This search covers 10 crystals that contain aluminium. The target is a band gap of 2.169 eV, within 0.090 eV, and each candidate gets its own WC run in GPAW. All crystal structures had been relaxed with PBE before these calculations. The mean atomic mass of each candidate is already known:

```json
[
  {"candidate": "Al6GaBP8", "structure": "P-42m", "mean atomic mass (u)": 30.64},
  {"candidate": "AlGa5P6", "structure": "P31m", "mean atomic mass (u)": 46.79},
  {"candidate": "AlGaBP3", "structure": "C222_1", "mean atomic mass (u)": 33.41},
  {"candidate": "YAlO3", "structure": "R-3c", "mean atomic mass (u)": 32.78},
  {"candidate": "HfAl2PbO6", "structure": "P4/mmm", "mean atomic mass (u)": 53.56},
  {"candidate": "AlAgTe2", "structure": "I-42d", "mean atomic mass (u)": 97.51},
  {"candidate": "AlCoAg2", "structure": "Heusler", "mean atomic mass (u)": 75.41},
  {"candidate": "AlGaIn2Sb4", "structure": "Pm", "mean atomic mass (u)": 101.67},
  {"candidate": "NbAlO4", "structure": "P2_1/c", "mean atomic mass (u)": 30.65},
  {"candidate": "YAl2InO6", "structure": "Imm2", "mean atomic mass (u)": 35.37}
]
```

Earlier results show a trend for crystals that contain aluminium. A higher mean atomic mass usually comes with a smaller band gap. We choose candidates with this in mind. The search begins with AlCoAg2. The result is 0.000 eV. This is too low, so we pick a crystal with a lower mean atomic mass: YAlO3, at 32.78 u. It gives 4.998 eV. Fitting a straight line to the last two results points to about 56.91 u in mean atomic mass. Among those left, HfAl2PbO6 is nearest with 53.56 u. Its result is 2.149 eV. That is the crystal we were after. The search ends.